At which strain along [0001] under uniaxial stress does the volume per atom of SiC (P6_3mc) come to 10.23 Å³, within 0.01 Å³? Calculations with Tersoff, performed in LAMMPS 22 Jul 2025, are used to answer this. Calculations are available only at the following settings: -2.4, -1.6, -0.8 and 0 %.

An initial run is made at 0 % and gives 10.36 Å³.

With the result too high, the next setting is chosen on the side indicated by physics: stretching a crystal usually gives it more volume. The run at -0.8 % returns 10.29 Å³.

The linear estimate based on the last two runs is approximately -1.49 %. The closest setting that can be used is -1.6 %, and it yields 10.23 Å³.

The result agrees with the target of 10.23 Å³ within the tolerance, so no further runs are needed.

The following table records all runs described above, in chronological order.

<table>
<tr><th>strain (%)</th><th>volume per atom (Å³)</th></tr>
<tr><td>0</td><td>10.36</td></tr>
<tr><td>-0.8</td><td>10.29</td></tr>
<tr><td>-1.6</td><td>10.23</td></tr>
</table>